Here is how I searched 9 crystals with the Heusler structure for a net spin moment per atom of 1.108 μB, within 0.006 μB. The runs used r2SCAN in GPAW 26.7.0, one candidate at a time. All crystal structures come from an earlier relaxation with PBE. From earlier calculations, the candidates have the following densities of states near the Fermi level.

```
candidate  DOS within 0.2 eV of the Fermi level (states/eV per atom)
MnGaNi2                                                          0.7
Mn2AlW                                                           0.8
MnInNi2                                                          0.7
MnCo2Si                                                          0.3
MnTlNi2                                                          0.7
MnNi2Sn                                                          0.5
MnGaCo2                                                          0.7
Zn2RhRu                                                          1.2
MnCo2Ge                                                          0.3
```

The choice follows a trend seen for crystals with the Heusler structure: where the density of states near the Fermi level is higher, the net spin moment per atom is mostly smaller.

Zn2RhRu came first, with a result of 0.340 μB. The value was too low, so the next candidate needed a lower density of states near the Fermi level. MnNi2Sn has 0.5 states/eV per atom. Its result was 1.110 μB. This one fits, so I stopped here.